This section looks for the share of Rh replaced by Cu that gives Rh (fcc) a longitudinal speed of sound of 6.5 km/s, allowing a tolerance of 0.1 km/s. The calculations were carried out with PBEsol in VASP. Only a fixed set of settings was available for the calculations, namely 0, 25, 50 and 100 %, so the answer has to be one of these.

The search began with a run at 25 %, giving 5.8 km/s. The value is below the target, but with only one result the direction is unclear, so I tried 0 % next, which gives 6.5 km/s. Since this is within the tolerance, the search stopped at this point, having taken two runs.